Goal: find the pressure that gives WMoP2I2 (Pmc2_1) a lattice parameter a of 3.4849 Å, to within 0.0040 Å. Each run is an optB88-vdW calculation in CP2K 2026.2. The available settings are 0, 1, 2 and 4 GPa. No other settings can be run.

The first run, at 0 GPa, gives 3.5320 Å. The value so far is too high. Since pressure usually shortens the lattice parameters, the next setting is 1 GPa. It gives 3.5077 Å. A straight line through the last two runs reaches the target near 1.9 GPa. The closest available setting is 2 GPa, which gives 3.4868 Å. This is within the tolerance, so the search ends.

Below is the full list of runs, in the order they were made.

| pressure (GPa) | a (Å) |
|---|---|
| 0 | 3.5320 |
| 1 | 3.5077 |
| 2 | 3.4868 |